Using PET-OMAD-S in UPET, runs at several settings of strain along [001] under uniaxial stress are made until the transverse strain of Ni5Ge3 (C2/c) lies within 0.070 % of −0.266 %. The setting must be one of -2, -1, +1 and +2 %, as no other runs are possible.

The first run, at +2 %, gives −0.622 %.

So far the result is too low, and a crystal that is stretched in one direction usually shrinks across it. This points to −1 % as the next setting. It gives 0.349 %.

By a linear estimate from the last two runs, the target lies near +0.9 %. The closest setting available, +1 %, gives −0.314 %.

That result is close enough to the target of −0.266 %, and the search stops after three runs.